The density of CeCo2Si2 (I4/mmm) is to be brought to 6.97 g/cm³, with a tolerance of 0.01 g/cm³, by varying the biaxial strain in the (001) plane. All values are obtained from PBE calculations in GPAW. Calculations can be carried out at the following settings only: -2, -1, 0, +1 and +2 %.

A starting value of 6.84 g/cm³ is obtained at 0 %. It is known that stretching a crystal usually lowers its density. With the current value too low, the setting is therefore moved to -2 %, and 6.97 g/cm³ is obtained. The target of 6.97 g/cm³ is thus met at -2 %, where 6.97 g/cm³ is obtained. In all, two runs were needed.